Finding the biaxial strain in the (100) plane that gives CsPbBrCl2 (P4/mmm) the band gap I want

The aim is to locate the biaxial strain in the (100) plane for which the band gap of CsPbBrCl2 (P4/mmm) comes to 1.403 eV within 0.008 eV, using PBEsol in PySCF. The geometries used here come from an earlier relaxation with r2SCAN. Runs are only possible at -3, -2, -1 and 0 %, so the answer has to come from one of those settings.

A first calculation at 0 % comes out at 1.457 eV.

The first run used the setting at the very end of the range, and its result was too high, so the search continued with the settings on the only side left, beginning with -2 %. It gave 1.351 eV.

Following a linear estimate based on the last two runs, the target lies near -1.0 %. The nearest available choice, -1 %, gives 1.407 eV.

The result is within the tolerance, which ends the search after three runs.